The question is which strain along [100] under uniaxial stress brings the volume per atom of Sn2TeSe (Pmn2_1) to 30.124 Å³, within 0.007 Å³. It is answered by r2SCAN+rVV10 calculations carried out with VASP 6.6.1. Runs are available at 0, +0.8, +1.6 and +2.4 % and at no intermediate or further settings.

A first run at 0 % results in 30.033 Å³. Because stretching a crystal usually gives it more volume, a value that is too low indicates which side to search. The next setting was +1.6 %, and the result was 30.125 Å³.

This meets the target within the tolerance. The search stops here, with two runs made in total. The interpolated setting that gives exactly 30.124 Å³ is about +1.583 %.